## Matching a target volume per atom within a set of crystals of space group I4/mmm that contain gold

Which of 8 crystals of space group I4/mmm that contain gold has a volume per atom of 18.6 Å³, to within 0.1 Å³? To answer this, the volume per atom is calculated candidate by candidate with r2SCAN+rVV10, using VASP 6.6.1. The following table lists the mean atomic mass of each candidate, which is already known.

```
candidate  mean atomic mass (u)
ZrAu2                     161.7
Au                        197.0
Hf2Au                     184.7
YAu2                      160.9
TaAu2                     191.6
HfAu2                     190.8
NbAu2                     162.3
AuPt2                     195.7
```

Since earlier results for crystals of space group I4/mmm that contain gold show a smaller volume per atom mostly accompanying a higher mean atomic mass, this relation serves as a guide in the search.

For AuPt2, with which the search opens, the result is 15.9 Å³. Since the result lies below the target, we turn to a crystal with a lower mean atomic mass, namely NbAu2 at 162.3 u. It gives 17.3 Å³. To raise the value toward the target, a crystal with a lower mean atomic mass is chosen next: YAu2, at 160.9 u, which gives 20.6 Å³. The result is above the target, so we continue with ZrAu2, a candidate with a higher mean atomic mass (161.7 u), and obtain 18.6 Å³. That agrees with the target of 18.6 Å³ closely enough, so this is the crystal in question, and the search stops.